**Identifying a crystal with a required Debye temperature among crystals of four elements**

This section describes a search among 8 crystals of four elements for a Debye temperature of 408 K (tolerance 4 K). Candidates were calculated sequentially with HSE06 in the unnamed code.

The mean nearest-neighbour distance of each candidate, as known from earlier calculations, is listed in the table below.

| candidate | mean nearest-neighbour distance (Å) |
|---|---|
| Zr3Al3Cu2Pt (P-62m) | 2.6143 |
| HfMnIrGe (F-43m) | 2.6686 |
| TiMnIrGe (F-43m) | 2.5802 |
| SrZnCuGe2 (I-4m2) | 2.6914 |
| ZrMnIrGe (F-43m) | 2.6784 |
| MnCoRhGe (F-43m) | 2.5743 |
| Nb3V3CoRh (R3) | 2.4846 |
| Ti2Co3PtIr2 (C2/m) | 2.6096 |

The choice of the next candidate draws on earlier results for crystals of four elements, in which a larger mean nearest-neighbour distance was mostly accompanied by a lower Debye temperature.

For TiMnIrGe, taken first, the result is 484 K.

As the result exceeds the target, we turned to ZrMnIrGe, whose mean nearest-neighbour distance is larger (2.6784 Å). The calculated value is 410 K.

This crystal is therefore the one sought, and the search ends here.